The target is an effective electron mass of 0.34 mₑ, within 0.02 mₑ. The candidates are 13 crystals that contain zinc. Each run uses PBEsol in CP2K on one candidate. These calculations start from structures relaxed with PBE.

Earlier calculations give the minimum direct gap for every candidate. They are listed below.

```
candidate,structure,minimum direct gap (eV)
ZnCdSn2O4,P4mm,0.961
MgZnSn2O6,R3,1.800
ZnTeO4,P2/c,0.701
Zn4PbS5,I-4m2,1.521
Zn4CdS5,I-4m2,1.482
Zn2HgPbTe4,Cm,1.116
MgZn3Cd2O6,R3,0.477
ZnSiO3,Cm,0.741
ZnSn2PbO4,I4mm,1.587
ZnCd3Te2Se2,Cmm2,0.325
MgZnSi2O6,R3,4.264
ZnGeSn2O4,Cm,1.734
MgZnGe2O6,R3,2.645
```

Within crystals that contain zinc, the effective electron mass is mostly larger where the minimum direct gap is larger. This rule from earlier results directs the search.

The search starts with MgZnSn2O6. The result is 0.21 mₑ. This is below the target. The next crystal is MgZnGe2O6, whose minimum direct gap of 2.645 eV is larger. It gives 0.25 mₑ. The target is higher than this. A larger minimum direct gap is needed. MgZnSi2O6, with 4.264 eV, yields 0.35 mₑ. The tolerance is met. The search ends after three runs.